In this example we search 8 crystals that contain selenium for a band gap of 0.282 eV, allowing 0.060 eV, and we calculate the band gap of one candidate at a time with WC in GPAW 26.7.0 with local orbitals. The geometries entering these calculations come from a prior relaxation with r2SCAN. For each candidate the mean atomic mass is already known, as the following table shows.

```
candidate          mean atomic mass (u)
LiGaSe2 (I-42d)                   58.65
Mg6TeSe3S2 (P3m1)                 47.87
Cd6TeSe3S2 (P3m1)                 91.92
Zn3SeS2 (Cm)                      56.54
GaAgSe2 (I-42d)                   83.88
Hg6TeSe3S2 (P3m1)                136.01
Zn6TeSe3S2 (P3m1)                 68.41
GaAuSe2 (I-42d)                  106.16
```

Our choice is guided by earlier results for crystals that contain selenium, in which a higher mean atomic mass mostly went along with a smaller band gap. Our first choice is Cd6TeSe3S2, for which we obtain 0.000 eV. To raise the result, a candidate with a lower mean atomic mass is selected: Zn6TeSe3S2 (68.41 u), giving 0.246 eV. With this result inside the tolerance, we have found the crystal we were looking for.